This search looks for the strain along [001] under uniaxial stress at which Al4SbAsP2 (Pmm2) has a mean nearest-neighbour distance of 2.438 Å, within 0.001 Å. Each run uses PBEsol in VASP. Runs are available only at -1.5, 0, +1.5 and +3 %.

Run one is at +3 % and gives 2.443 Å. The last result was too high. The next setting was chosen on the side indicated by a known effect. That effect is that stretching a crystal usually moves its atoms apart. With 0 %, the value is 2.434 Å. From a straight line through the last two runs, the target lies at about +1.3 %. At +1.5 %, the nearest setting, the result is 2.438 Å. This value lies close enough to the target of 2.438 Å. The search is complete.